Among 9 gallium-doped crystals that contain aluminium, we seek one whose substitution energy is −0.5 eV, within 0.1 eV. Calculations with PBEsol in Quantum ESPRESSO check the candidates one at a time.

The distance to the site's neighbours of every candidate is already known from earlier calculations. Here they are.

| candidate | crystal structure | defect | mean distance to neighbours (Å) |
|---|---|---|---|
| ScAlN2 | P-3m1 | Ga-doped, cell of 48 atoms | 2.12 |
| Ti3Al | P6_3/mmc | Ga-doped, cell of 24 atoms | 2.82 |
| ScAl2InS6 | R3 | Ga-doped, cell of 40 atoms | 2.48 |
| Al3Pt2 | P-3m1 | Ga-doped, cell of 30 atoms | 2.81 |
| AlCu | R-3m | Ga-doped, cell of 32 atoms | 2.66 |
| Sc2Al | P6_3/mmc | Ga-doped, cell of 36 atoms | 3.05 |
| Sc2AlInN4 | Pmm2 | Ga-doped, cell of 32 atoms | 2.22 |
| AlF3 | R-3c | Ga-doped, cell of 32 atoms | 1.88 |
| AlCoO3 | R-3 | Ga-doped, cell of 40 atoms | 1.98 |

Earlier results for gallium-doped crystals that contain aluminium show a pattern. Those with a larger distance to the site's neighbours mostly have a lower substitution energy. This guides the choice of the next candidate. The search begins with Ga-doped Sc2AlInN4. The calculation gives 1.9 eV. To bring the value down, we need a larger distance to the site's neighbours. Ga-doped Ti3Al has 2.82 Å and gives −0.3 eV. That is too high. So the next crystal should have a larger distance to the site's neighbours. We pick Ga-doped Sc2Al, with 3.05 Å. It gives −0.5 eV. That is close enough to −0.5 eV. The search among the crystals ends here.